## Which share of I replaced by Te brings CdHgI4 (P-4m2) to the wanted lattice parameter a?

The task is to find the share of I replaced by Te that brings the lattice parameter a of CdHgI4 (P-4m2) to 4.1518 Å, within 0.0100 Å. Calculations with PBE+D3(BJ) in Quantum ESPRESSO 7.5 answer it. We restrict the search to 0, 6.25, 12.5 and 25 %, since the setup allows runs at these settings only.

We start at 0 % and get 4.4006 Å.
At the outermost setting the first run gives a value that is too high. The remaining candidates all lie on one side, and the next run, with 12.5 %, gives 4.3836 Å.
The change goes the right way but does not reach the target yet. A run further on, at 25 %, gives 4.1557 Å.
The value is close enough to 4.1518 Å, so no further runs follow.